The task is to determine the biaxial strain in the (111) plane that brings the volume per atom of VTlAgF6 (F-43m) to 16.80 Å³ ± 0.02 Å³, by calculations with PBEsol in VASP 6.6.1. Only the settings -4.5, -3, -1.5 and 0 % can be computed.

Run one is made at -4.5 % and gives 16.52 Å³. So far the result is too low. It is known that stretching a crystal usually gives it more volume. The search therefore moves to -1.5 %, which gives 16.80 Å³. With the target at 16.80 Å³, the result falls within the tolerance. The search therefore stops.